I tried to determine the pressure at which BeTe (rock salt) reaches a density of 6.04 g/cm³, allowing a deviation of 0.10 g/cm³. All runs were done with r2SCAN in the unnamed plane-wave code. I could only run the calculations at -2, -1, 0, 3, 15, 30, 50, 75 and 100 GPa.

I started at -2 GPa and got 5.68 g/cm³.

Because pressure raises the density, and my value was too low, I tried 0 GPa next and obtained 5.86 g/cm³.

A straight line through the last two runs reaches the target at about 2.0 GPa. The nearest setting I could use was 3 GPa, and it gave 6.10 g/cm³.

Because this result is within the tolerance of the target, I did not need any further runs.